Aim: find the biaxial strain in the (001) plane at which Co2Ni3Si10 (C2/m) has a mean nearest-neighbour distance of 2.3053 Å (tolerance 0.0020 Å). Method: PET-OMat-S, run in UPET. Calculations are limited to the settings -2, -1, 0, +1 and +2 %.

Began at 0 % and got 2.3174 Å.
As the value is too high and stretching a crystal usually moves its atoms apart, the search moves to -1 %. This gives 2.3099 Å.
A straight line through the last two runs reaches the target at about -1.6 %. Nearest available setting is -2 %, which gives 2.3019 Å.
Neither -2 % nor -1 % is within tolerance, though the target (2.3053 Å) lies between their results and the two are neighbouring settings. The closer of the two is -2 %, with 2.3019 Å. By straight-line interpolation the target would be reached near -1.6 %.

Each of the runs above appears in the following table, in chronological order.

\begin{tabular}{lr}
\hline
strain (\%) & mean nearest-neighbour distance (Å) \\
\hline
0 & 2.3174 \\
-1 & 2.3099 \\
-2 & 2.3019 \\
\hline
\end{tabular}